## Band gap screening across crystals that contain nitrogen

Among 11 crystals that contain nitrogen, I searched for a band gap of 4.7 eV within 0.2 eV, running HSE06 in the unnamed plane-wave code for one candidate at a time. The table lists the mean nearest-neighbour distance for each candidate, from previous calculations.

```
candidate,structure,mean nearest-neighbour distance (Å)
Ba3ZnN2O,P4/mmm,2.280
Hf2TaN,Cmmm,2.193
Ge2N2O,Cmc2_1,1.780
Si5SnN8,Pm,1.746
Hf2NbN,Cmmm,2.193
TaCrN,P4/nmm,2.104
ScN,zinc blende,2.106
TiMo2N,P4/nmm,2.183
Al2In2P3N,Pmm2,2.208
La2TaN3O,Immm,2.140
Mg3N2,R-3c,2.086
```

In crystals that contain nitrogen, the mean nearest-neighbour distance and band gap have mostly moved in opposite directions in earlier results: a larger mean nearest-neighbour distance, a smaller band gap. That is used to pick the next candidate. I started with Mg3N2. Result: 2.3 eV. The result is too low. Ge2N2O, whose mean nearest-neighbour distance is 1.780 Å and so smaller, gives 4.4 eV. That is below target. Next is Si5SnN8, with a smaller mean nearest-neighbour distance of 1.746 Å. Result: 4.6 eV. Si5SnN8 is on target at 4.6 eV. That took three runs.